## Matching a wanted volume per atom among crystals of four elements

Candidate by candidate, PET-OMat-S calculations in UPET test 12 crystals of four elements for a volume per atom within 0.8 Å³ of 30.2 Å³. The search can draw on the mean atomic mass, known for all candidates and listed below.

| candidate | structure | mean atomic mass (u) |
|---|---|---|
| Mg2Cd2Te3Se | C2 | 92 |
| ZrHfTi2N4 | Cmmm | 53 |
| IrRu7Si6Ge2 | Pm | 76 |
| HfTi2GeO8 | P422 | 40 |
| ZrCoRuSi2 | I-4m2 | 61 |
| Li2MnFeO4 | P2 | 24 |
| AlFeBi2O6 | P4/mmm | 60 |
| FeCu6GeS8 | F-43m | 48 |
| CsAlC2O6 | R-3 | 28 |
| YRe2SiC | Cmcm | 100 |
| La2CoPdSi4 | Amm2 | 69 |
| Lu2TiCoO6 | Fm-3m | 55 |

Earlier results for crystals of four elements show that those with a higher mean atomic mass mostly have a larger volume per atom as well. This trend guides the choice of candidates.

1. The search starts with Li2MnFeO4. Its volume per atom is 9.5 Å³.
2. Since the value lies below the target, we choose Mg2Cd2Te3Se for its higher mean atomic mass, 92 u. Its result is 33.5 Å³.
3. A straight line through the last two results puts the target at a mean atomic mass of about 83 u. Of the remaining candidates, IrRu7Si6Ge2 comes nearest with 76 u, and it gives 14.0 Å³.

The search rule and the data collected over three runs agree on where to look: a mean atomic mass between 76 u and 92 u. The list of untried candidates, however, holds nothing in that interval, and the search ends there. Of all the crystals tested, Mg2Cd2Te3Se comes closest, with 33.5 Å³.